Which of 9 crystals of space group P3m1 has a density of 6.1 g/cm³, within 0.1 g/cm³? We compute the density one candidate at a time with LDA in CP2K. Listed below is the mean atomic mass of each candidate, already known:

```
candidate   mean atomic mass (u)
GaB2Sb3                       76
ScAlIn2N4                     45
GaIn5N6                       61
CdSiSbN                       69
Al2GaAs3                      58
GeC                           42
Cd2AsI                       107
AlB2PN2                       18
Bi5SbTe5Se                   157
```

Earlier results show that, for crystals of space group P3m1, the density is mostly higher when the mean atomic mass is higher. This guides which candidate comes next. The first candidate is CdSiSbN, with a density of 5.7 g/cm³. Since the value is too low, we pick GaB2Sb3 with its higher mean atomic mass (76 u) and obtain 6.1 g/cm³. The target, 6.1 g/cm³, is met within tolerance, so the search ends with this crystal after two runs.